The share of Si replaced by Ge is varied until the lattice parameter c of MoSi2 (P6_222) equals 6.718 Å to within 0.020 Å. Each run is a calculation with MACE-MPA-0 in MACE. Calculations are available only at the following settings: 0, 33.3, 50, 83.3 and 100 %.

The first run, at 83.3 %, gives 6.840 Å. Being above the target, this result calls for a second run to show the direction of change. At 33.3 %, the value is 6.652 Å. Fitting a straight line to the two most recent runs gives an estimate of about 51 %. The nearest setting that can be used is 50 %, where the result is 6.718 Å. This result is within the tolerance, and the search ends after three runs.